At what shear strain between [001] and [100] does La2TiGeO7 (Cmc2_1) reach a mean nearest-neighbour distance of 1.946 Å, to within 0.001 Å? Calculations with MACE-MPA-0 in MACE can settle this. The choice is limited to 0, +1.5, +3 and +4.5 %, so any answer has to be one of those.

I started at +1.5 %, which gives 1.954 Å. Too high, but a single run doesn't show the trend. A second run at +3 % gives 1.950 Å.

A straight line through the last two runs reaches the target at about +4.5 %. The nearest available setting is +4.5 %, which gives 1.946 Å. The result is within the tolerance around the target, which ends the search after three runs.